## Searching among crystals of space group Pm-3m that contain oxygen for a target elastic constant C44

The task is to find, among 8 crystals of space group Pm-3m that contain oxygen, a crystal whose elastic constant C44 is 52 GPa to within 2 GPa. Candidates are computed one by one with PBE in VASP. Earlier calculations give the following values of mean nearest-neighbour distance for the candidates.

<table>
<tr><th>candidate</th><th>mean nearest-neighbour distance (Å)</th></tr>
<tr><td>Ca3SnO</td><td>2.625</td></tr>
<tr><td>Sr3SnO</td><td>2.805</td></tr>
<tr><td>NbO</td><td>2.131</td></tr>
<tr><td>Eu3GaO</td><td>2.681</td></tr>
<tr><td>TiO</td><td>2.041</td></tr>
<tr><td>K8SeO3</td><td>2.930</td></tr>
<tr><td>Ba4Se3O</td><td>3.237</td></tr>
<tr><td>Yb3SnO</td><td>2.573</td></tr>
</table>

We choose with a rule drawn from earlier results for crystals of space group Pm-3m that contain oxygen: a larger mean nearest-neighbour distance mostly means a lower elastic constant C44. Our first choice is Yb3SnO. Its elastic constant C44 is 56 GPa. The result lies above the target. We therefore move to Ca3SnO, with a larger mean nearest-neighbour distance of 2.625 Å, and obtain 51 GPa. This is the crystal we were looking for, and the search ends here.